Among 8 crystals of space group P6_3mc, which one reaches a minimum direct gap of 2.2 eV, within 0.1 eV? We calculate the minimum direct gap with PBE+D3 in GPAW 26.7.0, candidate by candidate.

Earlier calculations give the volume per atom of each candidate. The table lists these values.

```
candidate  volume per atom (Å³)
ZnS                        19.5
GaS                        22.2
GaTe                       31.0
SnS2                       23.3
SiC                        10.5
MgZnSe2                    24.3
In2SeS                     28.3
GaSe                       25.2
```

Earlier results on crystals of space group P6_3mc help here. Where the volume per atom is larger, the minimum direct gap is mostly smaller. The next candidate is chosen on this basis.

The first candidate is GaS. Its minimum direct gap comes out as 1.5 eV. The last result is too low. So the next candidate has a smaller volume per atom: ZnS, at 19.5 Å³. It gives 2.2 eV. The target was 2.2 eV. This crystal meets it, so the search stops here.